Tuning the maximum zone-centre phonon frequency without LO shift of C (diamond) by strain along [001] under uniaxial stress

We ask at which strain along [001] under uniaxial stress the maximum zone-centre phonon frequency without LO shift of C (diamond) reaches 1310 cm⁻¹, within 1 cm⁻¹, and answer with PBEsol calculations in GPAW 26.7.0. Runs are available at -0.8, 0, +0.8 and +1.6 % and at no other setting.

We start at +0.8 % and obtain 1304 cm⁻¹.

The result is too low. One point does not fix the direction, so we test 0 %, which yields 1310 cm⁻¹. This is within the tolerance, so the search ends.